At which biaxial strain in the (001) plane does the volume per atom of Al4Cu3Pt (P4/mmm) reach 13.352 Å³, within 0.020 Å³? We answer this with calculations using PBEsol in GPAW. Only the following settings can be used in a run: -1.5, 0, +1.5 and +3 %.

The first setting tried is +1.5 %, which gives 13.621 Å³.

The next run uses -1.5 % and gives 13.342 Å³. This choice follows from two facts: the value so far is too high, and stretching a crystal usually gives it more volume.

This is within the tolerance, so the search ends.